The task is to find which of 12 crystals of space group Cmmm has a formation energy of -1.51 eV/atom, within 0.07 eV/atom. The formation energy is calculated for one candidate at a time with PW91 in VASP 6.6.1. The mean nearest-neighbour distance of each candidate is known from earlier calculations and is listed below.

| candidate | mean nearest-neighbour distance (Å) |
|---|---|
| NbMo | 2.79 |
| TiAl6W | 2.70 |
| TaW5 | 2.76 |
| CdAuGe8 | 2.58 |
| Cr2MoO9 | 1.82 |
| W2MoO9 | 1.92 |
| Re2MoO9 | 1.90 |
| InAg2Sn | 3.12 |
| TaW4Mo3 | 2.74 |
| MoTe2O9 | 1.91 |
| Ti3TaW4 | 2.73 |
| TaAl6W | 2.72 |

For crystals of space group Cmmm, previous results indicate that the formation energy is mostly higher when the mean nearest-neighbour distance is larger. This is used to order the candidates.

The search began with Ti3TaW4. Its formation energy came out as 0.00 eV/atom.

Too high. Following the rule of thumb, MoTe2O9 was chosen next for its smaller mean nearest-neighbour distance of 1.91 Å, and it gave -1.21 eV/atom.

As the value is too high, the search moved to a smaller mean nearest-neighbour distance, choosing Cr2MoO9 (1.82 Å). The calculation gave -1.55 eV/atom.

The result matches the target of -1.51 eV/atom, so this is the crystal that was looked for. The search took three runs.